We look for the biaxial strain in the (0001) plane at which Zn2Cd2SeS3 (P3m1) has a density of 4.76 g/cm³, within 0.01 g/cm³. All runs use r2SCAN+rVV10 in the unnamed plane-wave code. At present, runs can be done only at 0, +0.5, +1 and +1.5 %.

The first run, at +0.5 %, gives 4.79 g/cm³. The value so far is too high. Since stretching a crystal usually lowers its density, the next run used +1 %, which gave 4.76 g/cm³. The target, 4.76 g/cm³, is met within tolerance. Search complete.